The aim was to find the strain along [001] under uniaxial stress that brings the density of Si4Ge5Sn (Cm) to 4.446 g/cm³, within 0.006 g/cm³. I calculated it with r2SCAN in VASP. My runs can be set up at -3, -2, -1 and 0 % and nowhere else.

I started at -3 %, which gives 4.459 g/cm³.

The current value is too high. From physics, stretching a crystal usually lowers its density. The next setting is therefore -1 %, and there the value is 4.400 g/cm³.

With the target between the values at -3 % and -1 %, I chose -2 % for the next run. It gives 4.430 g/cm³.

The search ends here without a match. -3 % and -2 % are neighbours among the available settings, and 4.446 g/cm³ lies between their results. Neither result is within the tolerance. Of the two, -3 % comes closest with 4.459 g/cm³. A linear interpolation places the target at about -2.6 %.

The table below lists all runs described above, in the order in which I made them.

<table>
<tr><th>strain (%)</th><th>density (g/cm³)</th></tr>
<tr><td>-3</td><td>4.459</td></tr>
<tr><td>-1</td><td>4.400</td></tr>
<tr><td>-2</td><td>4.430</td></tr>
</table>